Among 12 crystals that contain aluminium, a crystal with a formation energy of -2.97 eV/atom, within 0.10 eV/atom, is sought. Candidates are calculated one after the other with PBE in the unnamed code.

The mean nearest-neighbour distance of each candidate, as known from earlier calculations, is listed in the following table.

\begin{tabular}{lrr}
\hline
candidate & structure & mean nearest-neighbour distance (Å) \\
\hline
AlP & zinc blende & 2.38 \\
AlRuBi2O6 & I4/m & 2.04 \\
MgZn5Al3GaO12 & Cm & 1.95 \\
AlGa4In3P8 & Pm & 2.41 \\
ScAlO3 & P4/mbm & 1.93 \\
ScAlIn2O4 & P-3m1 & 2.10 \\
Ba4TaNbAl2O12 & I4/mmm & 2.15 \\
Al2CuAgSe4 & Pc & 2.45 \\
Al2Ga3Sb5 & R3m & 2.69 \\
NbAl4Mo & P2 & 2.66 \\
AlGa3SbAsP2 & Pm & 2.44 \\
AlGa2N3 & P6\_3mc & 1.93 \\
\hline
\end{tabular}

Earlier results for crystals that contain aluminium show that those with a larger mean nearest-neighbour distance mostly have a higher formation energy. This trend is used to guide the choice of candidates.

1. A first calculation was made for AlGa4In3P8, giving -0.37 eV/atom.
2. Since the result was too high, ScAlO3 was chosen next for its smaller mean nearest-neighbour distance of 1.93 Å. A value of -3.01 eV/atom was obtained.

With this result, the crystal sought is identified, and the search is stopped.